Matching a required electron affinity within films with (110) faces that contain sulfur

This entry searches 14 films with (110) faces that contain sulfur for an electron affinity of 5.2 eV within 0.1 eV, calculating one candidate at a time by PBE in VASP 6.6.1.

Earlier calculations give the following values of band gap for the candidates.

| candidate | crystal structure | film | band gap (eV) |
|---|---|---|---|
| Y2Si2SO6(110) | – | 11 Å, S at the surface | 4.212 |
| SnS(110) | Pnma | 3.8 Å | 1.048 |
| Si7Se2S12(110) | – | 14 Å, Se at the surface | 2.131 |
| AgGaS2(110) | – | 8 Å, S at the surface | 1.655 |
| SnS2(110) | I-42d | 15.2 Å | 1.445 |
| ZnS(110) | zinc blende | 5.8 Å | 2.431 |
| HfSnS4(110) | I4_1/a | 4.4 Å | 1.268 |
| PbS(110) | rock salt | 8.5 Å | 1.409 |
| Ba2S3(110) | I4_1md | 6.5 Å | 1.703 |
| Pb2TeS(110) | P4/mmm | 9.5 Å | 0.325 |
| Na2S(110) | antifluorite | 7.0 Å | 1.968 |
| Si7Te2S12(110) | – | 14 Å, Te at the surface | 1.670 |
| SnPb2S3(110) | I4/mmm | 6.0 Å | 1.444 |
| NiPt3S4(110) | Pmmm | 9.0 Å | 0.283 |

I choose candidates with the help of earlier results for films with (110) faces that contain sulfur: in these, the band gap and the electron affinity mostly move in opposite directions, so a larger band gap points to a smaller electron affinity.

For Na2S(110), the first candidate, the result is 2.5 eV. The value falls short of the target. Next comes NiPt3S4(110), with a smaller band gap of 0.283 eV, and it gives 5.1 eV. With this result the crystal matches the target, and I stop.